The aim is to find the strain along [0001] under uniaxial stress at which the basal-plane phonon-limited resistivity at 300 K of Y2C (R-3m) reaches 32.39 μΩ cm, within 0.70 μΩ cm, using PBEsol calculations in the unnamed plane-wave code. At present, the calculations can be carried out at -3, -1.5, 0, +1.5 and +3 % only.

A first run at +1.5 % comes out at 35.84 μΩ cm. Next comes -1.5 %, because the value is too high and one run alone does not tell which way to go. This gives 43.08 μΩ cm.

Following a linear estimate from the last two results, the target lies near +2.9 %, so the next run is at +3 %. It gives 32.44 μΩ cm. With this result inside the tolerance, no further runs are needed.